# A target maximum lasting d-shell moment among crystals of space group P-6m2 that contain nitrogen

This section looks for a crystal among 11 crystals of space group P-6m2 that contain nitrogen whose maximum lasting d-shell moment is 1.73 μB, within 0.01 μB. Candidates are calculated one after another with PBEsol+DMFT in w2dynamics 1.1.5 on the bands of Quantum ESPRESSO 7.5. Before these calculations, the crystal structures had been relaxed with r2SCAN. The calculations assume a paramagnet at 600 K. Each candidate's maximum instantaneous d-shell moment comes from earlier calculations and is shown in the following table.

| candidate | max. instantaneous moment of a d shell (μB) |
|---|---|
| WMo3N4 | 1.701 |
| W2Mo3N5 | 1.719 |
| VMoN2 | 1.702 |
| Ta2Nb2VN5 | 1.689 |
| Cr3W2N5 | 2.542 |
| TaMoN2 | 1.682 |
| MoN2 | 1.664 |
| ZrNbN2 | 1.575 |
| NbMoN2 | 1.677 |
| Ta7NbN8 | 1.567 |
| Ta2VRu2N5 | 1.681 |

Among crystals of space group P-6m2 that contain nitrogen, a larger maximum instantaneous d-shell moment has mostly gone with a larger maximum lasting d-shell moment in earlier results, and the search uses this as a guide.

1. A first calculation for WMo3N4 yields a maximum lasting d-shell moment of 0.10 μB.
2. Too low. The search turns to Cr3W2N5, whose maximum instantaneous d-shell moment of 2.542 μB is larger, and finds 1.73 μB.

The search ends here, since this crystal meets the target of 1.73 μB.